The task is to find a crystal with a maximum atomic spin moment of 1.93 μB, within 0.10 μB. There are 12 crystals that contain platinum to choose from. We calculate them one by one with revPBE in FLEUR MaX-R8.1. The atomic positions and cells had been relaxed with PBEsol before these runs.

We already have the density of states near the Fermi level for all candidates from earlier calculations. They are listed below.

```
candidate         DOS within 0.2 eV of the Fermi level (states/eV per atom)
MnNiPtRu (Pmmm)                                                       1.078
MnCoPdPt (Pmmm)                                                       1.092
MnAlFePt (F-43m)                                                      0.571
FeCoPt2 (Pmmm)                                                        0.955
NiCuPt (P3m1)                                                         1.159
FePt (P4/mmm)                                                         0.618
MnCoCuPt (Pmmm)                                                       0.971
CoNiPt2 (I-4m2)                                                       1.143
Ni5Pt (P-3m1)                                                         1.570
CoCuPt (P3m1)                                                         0.907
Fe2NiPt (Pmmm)                                                        0.598
CoNiPtRu (Pmmm)                                                       1.526
```

Earlier results for crystals that contain platinum show a pattern. Those with a higher density of states near the Fermi level mostly have a smaller maximum atomic spin moment. We use this to choose the next candidate. We start with FeCoPt2. The result is 2.97 μB. This lies above the target. So we move to a higher density of states near the Fermi level. NiCuPt has 1.159 states/eV per atom and gives 0.55 μB. The straight line through the last two results reaches the target at a density of states near the Fermi level of about 1.043 states/eV per atom, and MnNiPtRu (1.078 states/eV per atom) is closest among those left. It gives 2.86 μB. A linear estimate through the two most recent results gives a density of states near the Fermi level of about 1.111 states/eV per atom. Of the candidates still available, MnCoPdPt lies nearest at 1.092 states/eV per atom, and its result is 3.40 μB. The result for MnCoPdPt moved away from the target, against the rule of thumb. So the density of states near the Fermi level is not all that counts. We continue the search. As the value is too high, the search moved to a higher density of states near the Fermi level, taking CoNiPt2 (1.143 states/eV per atom). The outcome was 1.89 μB. So this is the crystal we were looking for.